To find the biaxial strain in the (0001) plane at which MoTe2 (P6_3/mmc) has a minimum direct gap of 1.118 eV within 0.010 eV, runs at several settings are calculated with rev-vdW-DF2 in VASP 6.6.1. Calculations are available only at -1.5, -0.75, 0, +0.75 and +1.5 %.

A first run at 0 % yields 1.025 eV.

As the value falls short of the target and the direction is not yet known, the next run is at +0.75 %. It gives 0.968 eV.

A linear estimate from the two latest runs gives about -1.22 %. Running at -1.5 %, the closest available setting, yields 1.123 eV.

The result is within the tolerance, and with that the search is complete after three runs.

Each of the runs described so far appears in the table below, in the order in which it was carried out.

<table>
<tr><th>strain (%)</th><th>minimum direct gap (eV)</th></tr>
<tr><td>0</td><td>1.025</td></tr>
<tr><td>0.75</td><td>0.968</td></tr>
<tr><td>-1.5</td><td>1.123</td></tr>
</table>